### Screening of crystals of three elements for a target effective hole mass

An effective hole mass of 0.17 mₑ, within 0.04 mₑ, is the target for a search among 13 crystals of three elements. The calculations use WC in Elk, one candidate after another. The geometries used here had been relaxed with PBEsol.

From earlier calculations, the candidates have the following values of band gap:

\begin{tabular}{lr}
\hline
candidate & band gap (eV) \\
\hline
TiNiGe (half-Heusler) & 0.67 \\
Al3AsP2 (P3m1) & 1.23 \\
ScInN2 (P-4m2) & 1.24 \\
BaLiBi (P-6m2) & 0.33 \\
LaLuO3 (P3m1) & 4.03 \\
CaMg2Bi2 (P-3m1) & 0.52 \\
NaTlI2 (P4/mmm) & 1.82 \\
Cs2BrCl (Heusler) & 4.84 \\
CaMg2As2 (P-3m1) & 1.16 \\
MgZnSe2 (P3m1) & 1.53 \\
TiNiSi (half-Heusler) & 0.79 \\
BaNaF3 (cubic perovskite) & 6.12 \\
ZnGeN2 (R-3m) & 0.74 \\
\hline
\end{tabular}

For crystals of three elements, earlier results link a larger band gap to a larger effective hole mass in most cases. The choice of the next candidate follows this trend.

The calculation for CaMg2Bi2 comes first and yields 0.10 mₑ.

The result is too low. A crystal with a larger band gap follows, TiNiSi at 0.79 eV, and gives 1.15 mₑ.

The value is too high. With a smaller band gap of 0.67 eV, TiNiGe is next and gives 0.87 mₑ.

After three runs, no crystal has been found. The results and the guiding rule place the band gap of the wanted crystal between 0.52 eV and 0.67 eV. None of the remaining candidates has a band gap in this interval. The nearest value, 0.10 mₑ, belongs to CaMg2Bi2.